I look for a formation energy of −1.089 eV/atom, within 0.100 eV/atom, among 9 crystals of space group P-31m. Each candidate is calculated separately with PET-MAD-S 1.6 in UPET.

The mean nearest-neighbour distance of every candidate is already known from earlier calculations. I list them here.

```
candidate    mean nearest-neighbour distance (Å)
Zr10AlGaSi6                                2.747
Li2SnF6                                    1.987
Zr10AlGaSb6                                2.870
Nb2N                                       2.163
Ta2C                                       2.173
Zr10AlGaPb6                                2.897
Zr10ZnCdPb6                                2.916
Nb2C                                       2.192
Li2HfF6                                    2.004
```

I rely on a trend seen in earlier results for crystals of space group P-31m: a larger mean nearest-neighbour distance usually means a higher formation energy.

Starting with Nb2C: −0.605 eV/atom. That is above the target. Next is Li2HfF6, with a smaller mean nearest-neighbour distance of 2.004 Å. Result: −3.727 eV/atom. The last two results, joined by a straight line, point to a mean nearest-neighbour distance of about 2.163 Å. I pick Nb2N, at 2.163 Å, and get −1.045 eV/atom. So this is the one, and I stop here.